Search among 10 crystals of space group Fm-3m for an elastic constant C11 of 84 GPa within 10 GPa, calculating one candidate at a time with PBEsol in the unnamed plane-wave code. From earlier calculations, the candidates have the following volumes per atom.

| candidate | volume per atom (Å³) |
|---|---|
| Pt7Sb | 15.7 |
| HfTiPb2O6 | 13.0 |
| Sc6Al2O | 18.6 |
| Sc6In2O | 19.4 |
| BaSrMn2O6 | 11.3 |
| Ba2HfTaO6 | 13.9 |
| BaZr2PbO6 | 14.4 |
| Rb2SnCl6 | 28.6 |
| Sc6Ga2O | 18.0 |
| Cs2LiLaF6 | 17.8 |

In earlier results for crystals of space group Fm-3m, the elastic constant C11 is mostly lower when the volume per atom is larger. This is used to pick candidates.

Start with Pt7Sb. Its elastic constant C11 is 295 GPa. To bring the result down, Sc6In2O was tried, having a larger volume per atom of 19.4 Å³. It gives 127 GPa. This is too high, so a crystal with a larger volume per atom is taken next: Rb2SnCl6, whose volume per atom is 28.6 Å³. It gives 19 GPa. The search stops here. Judging by the results so far and the rule that guided the search, the wanted crystal has a volume per atom between 19.4 Å³ and 28.6 Å³. None of the candidates not yet tried is in that range. The closest so far is Sc6In2O, with 127 GPa.